## Finding the share of Zn replaced by Hg that gives ZnSe (wurtzite) a chosen mean nearest-neighbour distance

Using MACE-MPA-0 in MACE, we vary the share of Zn replaced by Hg for ZnSe (wurtzite) until its mean nearest-neighbour distance comes to 2.6096 Å, within 0.0100 Å. Keep in mind that runs can be done only at 0, 25, 50, 75 and 100 %.

The first run, at 0 %, gives 2.4903 Å. Since the first run already used a setting at the edge of the range and gave too low a value, only one direction is left. The run with 25 % gives 2.5147 Å. That moved toward the target but not far enough. The next run, at 50 %, gives 2.5475 Å.

A straight line through the two latest results hits the target at about 97 %. The closest setting is 100 %, with a result of 2.7202 Å. A linear estimate from the last two runs puts the target near 68 %. We run at 75 %, the closest setting available, and get 2.6036 Å. That is close enough to the target of 2.6096 Å, and the search stops.